### Biaxial strain in the (0001) plane as a means of setting the maximum atomic spin moment of TiMnO3 (R3c)

This study identifies, by calculation, the biaxial strain in the (0001) plane required for the maximum atomic spin moment of TiMnO3 (R3c) to equal 4.37 μB within 0.01 μB. All runs use mBJ as implemented in VASP 6.6.1. Prior to these calculations, all structures were relaxed using r2SCAN. The search is restricted to the discrete settings -3, -1.5, 0, +1.5 and +3 %.

The first calculation, at -1.5 %, gives 4.41 μB. This exceeds the target, and a single run does not indicate the direction of change, so a second run is performed at +1.5 %, giving 4.46 μB. The last two runs, joined by a straight line, indicate a setting of about -3.9 %. The nearest available choice is -3 %, returning 4.38 μB. This value meets the target within the tolerance, and no further calculations are required.